There are 12 crystals that contain aluminium to choose from. We want one with an elastic constant C11 of 160.5 GPa, give or take 10.0 GPa. Each candidate is calculated in turn with PBEsol in VASP 6.6.1.

The formation energy of every candidate is already known from earlier calculations. Here they are.

| candidate | structure | formation energy (eV/atom) |
|---|---|---|
| AlIn5As3P3 | P3m1 | -0.227 |
| ScAl2GaO6 | R3 | -2.937 |
| YAlAs2 | P4/mmm | -0.731 |
| LiAlPtSn | F-43m | -0.555 |
| SrAl2As2 | P6_3/mmc | -0.650 |
| Al2CuAgO4 | P-6m2 | -2.109 |
| AlGaRu2 | P4/mmm | -0.470 |
| Al2GaBiAs2 | I-4m2 | -0.164 |
| Li2AlRu | F-43m | -0.115 |
| Al2Pt | antifluorite | -0.876 |
| LaYAl2O6 | P-3m1 | -3.253 |
| ScAl2GaN4 | R-3m | -1.214 |

A rule of thumb guides the next pick. In earlier results for crystals that contain aluminium, those with a higher formation energy mostly have a lower elastic constant C11.

First up is Al2CuAgO4, with an elastic constant C11 of 302.9 GPa.

That is too high. So the next crystal should have a higher formation energy. We pick Al2Pt, with -0.876 eV/atom. It gives 186.9 GPa.

A linear estimate points to a formation energy near -0.595 eV/atom. The nearest remaining candidate is LiAlPtSn, with -0.555 eV/atom. Its result is 124.8 GPa.

A linear estimate puts the ideal formation energy at about -0.740 eV/atom. Among those left, YAlAs2 is nearest with -0.731 eV/atom. It gives 143.4 GPa.

So the search comes up empty. The wanted formation energy should sit between -0.876 eV/atom and -0.731 eV/atom. That follows from the results so far and from the rule that guided the search. But none of the remaining candidates lies in that range. The closest was YAlAs2, with 143.4 GPa.